Finding the share of Ti replaced by Nb that gives TiC (rock salt) the right mean nearest-neighbour distance

This search looks for the share of Ti replaced by Nb that brings the mean nearest-neighbour distance of TiC (rock salt) to 2.197 Å, to within 0.004 Å, using r2SCAN in the unnamed plane-wave code. Runs are available at 0, 25, 50, 75 and 100 % and at no other settings.

To begin with, a run at 25 % gives 2.186 Å. Since the value is too low and the direction is not yet known, a second run is made at 0 %. It yields 2.164 Å. The step took the value further from the target. Trying the other side, at 50 %, gives 2.196 Å. That falls inside the tolerance, which brings the search to a close.